We want the pressure at which LaNbO4 (C2/c) has a lattice parameter a of 7.104 Å, within 0.009 Å. The calculations for this are done with PBEsol in VASP 6.6.1. One practical point before we go on: calculations can be done only at 0, 4, 8 and 12 GPa.

Our first run is at 0 GPa. It gives 7.237 Å.

The current result is too high. We can use what we know, namely that pressure usually shortens the lattice parameters, to pick 8 GPa as the next setting. It gives 7.107 Å. That is close enough to the target of 7.104 Å, so the search stops here after two runs.